The goal is a defect formation energy of 3.112 eV, to within 0.200 eV, among 9 yttrium vacancies. Candidates are calculated one after another with PET-OMat-S in UPET.

The candidates and their outward shifts of the neighbours, as obtained in earlier calculations:

| candidate | crystal structure | defect | mean outward shift of neighbours (Å) |
|---|---|---|---|
| YScGaInN4 | P2/m | Y vacancy, cell of 31 atoms | 0.11 |
| YMg2 | P6_3/mmc | Y vacancy, cell of 35 atoms | 0.02 |
| Y2CS | R-3m | Y vacancy, cell of 27 atoms | 0.15 |
| Y2Sc3N5 | R-3m | Y vacancy, cell of 29 atoms | 0.17 |
| YGa5Co | P4/mmm | Y vacancy, cell of 27 atoms | -0.13 |
| CeY2H9 | P-3m1 | Y vacancy, cell of 35 atoms | 0.15 |
| YScInN3 | P3m1 | Y vacancy, cell of 23 atoms | 0.13 |
| YCu3Te3 | R-3 | Y vacancy, cell of 27 atoms | -0.02 |
| YHSe | P-6m2 | Y vacancy, cell of 23 atoms | 0.14 |

Earlier results for yttrium vacancies show that those with a larger outward shift of the neighbours mostly have a higher defect formation energy. This guides the choice of candidates. The first candidate is the Y vacancy in YScGaInN4, with a defect formation energy of 7.579 eV. The result is above the target. We move to a smaller outward shift of the neighbours and take the Y vacancy in YCu3Te3 (-0.02 Å), which gives 3.220 eV. This crystal is the one sought, and the search ends here.